Target estimated Vickers hardness: a search across crystals that contain gallium

To find which of 11 crystals that contain gallium has an estimated Vickers hardness of 6.3 GPa within 0.1 GPa, I calculated the candidates one by one with PET-MAD-S 1.6 in UPET 0.3.1.

For reference, the candidates and their formation energy, known from earlier calculations, are:

| candidate | formation energy (eV/atom) |
|---|---|
| Ga2In3As5 (Imm2) | −0.3915 |
| AlGa3Sb2As2 (Amm2) | −0.3341 |
| AlGa2As2N (I-4m2) | −0.2940 |
| Al2Ga2InN5 (Imm2) | −0.9100 |
| AlGaSbP (P3m1) | −0.2984 |
| AlGa3SbAs3 (Pmm2) | −0.4174 |
| GaIn4As2N3 (R3m) | −0.0041 |
| Al5GaAs3P3 (Cm) | −0.6359 |
| Ga4SbAs2P (R3m) | −0.3726 |
| AlGaInP3 (Cm) | −0.5331 |
| Ga7Sb6As (R3m) | −0.2525 |

For crystals that contain gallium, earlier calculations show that the estimated Vickers hardness mostly falls as the formation energy rises: a higher formation energy usually comes with a lower estimated Vickers hardness. This guided my choice.

For the first candidate, AlGaSbP, the calculation gives 5.1 GPa.

Since the result falls short of the target, the next candidate has a lower formation energy. I took Ga2In3As5 (−0.3915 eV/atom) and obtained 4.7 GPa.

The result of Ga2In3As5 departs from the expected trend and moves away from the target, so more than the formation energy is involved. The search went on. To raise the result, I turned to AlGaInP3, which has a lower formation energy of −0.5331 eV/atom. Its result is 6.2 GPa.

That is within the tolerance of the target, and I stopped the search at this crystal.